We searched for the biaxial strain in the (001) plane that gave Mo2TeSe2S (P2_1/m) a band gap of 1.02 eV, within 0.02 eV. The calculations used LAK in VASP. Before these calculations, the structures were relaxed with r2SCAN+D3(BJ). The answer had to come from runs at -1.2, 0, +1.2 and +2.4 %. Those were the only settings allowed.

A first run at +1.2 % came out at 0.87 eV. This was too low. With one run only, the direction was unknown. A run at -1.2 % gave 1.10 eV. A straight line through the last two runs reached the target at about -0.4 %. The nearest available setting was 0 %. It gave 1.01 eV. The run at 0 % gave 1.01 eV and met the target. We stopped after three runs.